**Which of the crystals that contain gallium has the volume per atom I want?**

Among 16 crystals that contain gallium I want to find one with a volume per atom of 9.24 Å³, within 0.60 Å³. The volume per atom is computed with PET-MAD-S 1.6 in UPET for one candidate after another.

The following table gives the mean atomic mass of the candidates, which is known beforehand.

| candidate | structure | mean atomic mass (u) |
|---|---|---|
| GaAuO2 | P6_3/mmc | 75 |
| LuGaIn2O6 | R3 | 57 |
| Ta3Ga2 | P4/mbm | 136 |
| Ga3As2P | P3m1 | 65 |
| AlGaNi2 | Heusler | 54 |
| GaInTe2 | R-3m | 110 |
| YGaN2 | Cm | 47 |
| Al3Ga2 | C2/m | 44 |
| Y2GaInSe6 | P-3m1 | 84 |
| AlGa2N3 | P-3m1 | 35 |
| Al5Ga3Sb4As4 | Cm | 71 |
| GaIn2As2P | I-4m2 | 80 |
| Al3Ga3As5N | Pm | 57 |
| GaInAs2 | R3m | 84 |
| Ga2InN3 | Cm | 49 |
| Al2Ga3InN6 | P3m1 | 38 |

I rely on a pattern seen earlier for crystals that contain gallium: those with a higher mean atomic mass mostly show a larger volume per atom.

I start with GaIn2As2P, whose volume per atom comes out at 25.63 Å³. The result is too high. The next candidate should have a lower mean atomic mass, so I take AlGa2N3, with 35 u, and obtain 8.97 Å³. This is near enough to 9.24 Å³, and I take this crystal as the one sought.